Here is the search for a change in volume per atom of 0.87 %, within 0.03 %, among 9 selenium-doped crystals that contain sulfur. Each candidate was calculated in turn with PET-OMAD-S in UPET 0.3.1.

I have listed the distance to the site's neighbours for every candidate below, as known from earlier calculations.

```
candidate  crystal structure                      defect  mean distance to neighbours (Å)
SbAsTe2S                 R3m  Se-doped, cell of 35 atoms                           2.9334
Sn2TeS                  R-3m  Se-doped, cell of 28 atoms                           2.9715
ZnS              zinc blende  Se-doped, cell of 32 atoms                           2.4153
Zn2HgS3                 P3m1  Se-doped, cell of 36 atoms                           2.5497
TeS3                   Im-3m  Se-doped, cell of 32 atoms                           2.6112
TlNi2S2               I4/mmm  Se-doped, cell of 25 atoms                           2.3716
LaMo6S8                  R-3  Se-doped, cell of 30 atoms                           2.5860
CuS2                    Pa-3  Se-doped, cell of 24 atoms                           2.1839
PbS                rock salt  Se-doped, cell of 32 atoms                           3.0065
```

To choose, I relied on what earlier results show for selenium-doped crystals that contain sulfur: where the distance to the site's neighbours is larger, the change in volume per atom is mostly smaller.

1. First up was Se-doped TlNi2S2, with a result of 1.02 %.
2. With the result too high, Se-doped ZnS came next because of its larger distance to the site's neighbours (2.4153 Å). It gave 0.94 %.
3. To bring the value down, I chose Se-doped LaMo6S8, with a larger distance to the site's neighbours of 2.5860 Å, and it gave 0.92 %.
4. Since the result was too high, I moved to a crystal with a larger distance to the site's neighbours, Se-doped TeS3 (2.6112 Å), and got -1.17 %.

The search has come to an end without a match. Going by the results so far and the rule that guided the search, the crystal we want should have a distance to the site's neighbours between 2.5860 Å and 2.6112 Å, but none of the untried candidates falls in that range. The closest I got was Se-doped LaMo6S8, at 0.92 %.